Tuning the bulk modulus of AlP (zinc blende) by share of Al replaced by In

Search for the share of Al replaced by In that brings the bulk modulus of AlP (zinc blende) to 77.13 GPa, within 2.00 GPa. The values are calculated with SevenNet-0 in SevenNet 0.13.0. Runs can be made only at 0, 25, 50, 75 and 100 %. Settings in between cannot be run.

Start at 0 %. Result: 86.05 GPa. A value that is too high at an end setting leaves one direction open. The search takes that direction. 50 % gives 71.13 GPa.

By a linear estimate the target lies near 30 %. The nearest setting available is 25 %. Result: 80.57 GPa. Neighbouring settings 25 % and 50 % bracket the target 77.13 GPa. Both results miss the tolerance. So no available setting works. The nearest result belongs to 25 %: 80.57 GPa. Interpolating linearly gives about 34 %.